# Dependence of the mean nearest-neighbour distance of NiPtGe (Pm) on biaxial strain in the (010) plane

The biaxial strain in the (010) plane at which NiPtGe (Pm) has a mean nearest-neighbour distance of 2.387 Å (tolerance 0.001 Å) is determined from a series of PBE calculations with VASP. Calculations are available only at -1.6, -0.8, 0, +0.8 and +1.6 %.

Starting at −0.8 %, the value obtained is 2.393 Å. The result is too high. The next setting, −1.6 %, was taken on the side indicated by the fact that stretching a crystal usually moves its atoms apart. It gave 2.387 Å. This is within the tolerance of the target, and the search ends.